**Selection of crystals that contain barium by minimum direct gap**

Which of 9 crystals that contain barium has a minimum direct gap of 3.11 eV, within a tolerance of 0.09 eV? To answer this, the minimum direct gap is computed for each candidate in turn with PBE in CP2K. For each candidate the formation energy is known from prior calculations, as set out below.

```
candidate,structure,formation energy (eV/atom)
BaTiSi3O9,P-6c2,-2.91
Ba2SrHf3O9,P4/mmm,-3.43
BaCa3O4,C2/m,-2.75
Ba2HfTiO6,Pmm2,-3.26
BaNaZrBiO6,F-43m,-2.14
BaTiH2Se2,Pmm2,-0.85
Ba4Zr3HfO12,Im-3m,-3.33
BaPbAsBr,Pmm2,-0.86
BaCaYBiO6,F-43m,-2.30
```

Earlier results for crystals that contain barium show that those with a higher formation energy mostly have a smaller minimum direct gap, and this tendency guides the choice of candidates.

1. The first calculation concerns BaTiH2Se2 and yields a minimum direct gap of 0.66 eV.
2. Since the value falls short of the target, the search turns to a crystal with a lower formation energy, namely BaTiSi3O9 (-2.91 eV/atom). The result is 3.09 eV.

The result matches the target of 3.11 eV, so this crystal is the one sought, found after two runs.